**HgCdTe2 (Pmc2_1): setting the band gap by changing the strain along [100] under uniaxial stress**

At which strain along [100] under uniaxial stress does the band gap of HgCdTe2 (Pmc2_1) reach 0.61 eV, within 0.01 eV? Calculations with HSE06 in VASP 6.6.1 answer this. Relaxation of the structures was done earlier, with r2SCAN. Only the values 0, +1.2, +2.4 and +3.6 % can be sampled in the calculations.

We start at 0 %. The result is 0.65 eV. Run one used the outermost setting, and the value came out too high. The remaining settings are all on one side. The search moved to +2.4 %. This run gave 0.59 eV. A straight line through the last two runs reaches the target at about +1.6 %. The nearest available setting is +1.2 %, which gives 0.62 eV. This result lies close enough to the target of 0.61 eV. The search stops after three runs.

The table below lists all runs in the order in which they were made.

```
strain (%)	band gap (eV)
0	0.65
2.4	0.59
1.2	0.62
```